CdS (zinc blende): choosing the thickness of a film with (110) faces to obtain a given ionisation energy

At what thickness of a film with (110) faces does the ionisation energy of CdS (zinc blende) come to 5.895 eV, within a tolerance of 0.002 eV? This is settled by calculations at the PBE level in SIESTA 5.4.2. Calculations are, however, available only at 6.3, 10.5, 14.6 and 18.8 Å, so the answer must be drawn from these settings alone.

At 18.8 Å, the calculation yields 5.902 eV. At the extreme setting tried first, the value came out too high. This leaves only the settings on one side of it, and of these 10.5 Å is the next to be tried, yielding 5.875 eV. With the target enclosed by the runs at 10.5 Å and 18.8 Å, the calculation is repeated at 14.6 Å, which gives 5.896 eV. This agrees with the target of 5.895 eV to within the tolerance, and the search ends after three runs.